Using r2SCAN+D3(BJ) in the unnamed plane-wave code, I searched for the pressure at which Nb4VSe8 (P6_3/mmc) has a maximum atomic spin moment of 1.71 μB, within 0.01 μB. The structures used here were relaxed beforehand with r2SCAN. I can only run the calculation at the following settings: 0, 2, 4 and 8 GPa.

My first run was at 0 GPa, and the result is 1.90 μB. My first run used a setting at one end of the range, and its value came out too high. That leaves only the settings on one side, so I ran 4 GPa next. It gives 1.79 μB.

Taking the last two runs and joining them by a straight line gives about 6.9 GPa for the target. Running 8 GPa, the closest available, gives 1.71 μB. That result lies close enough to the target of 1.71 μB, and the search stops after three runs.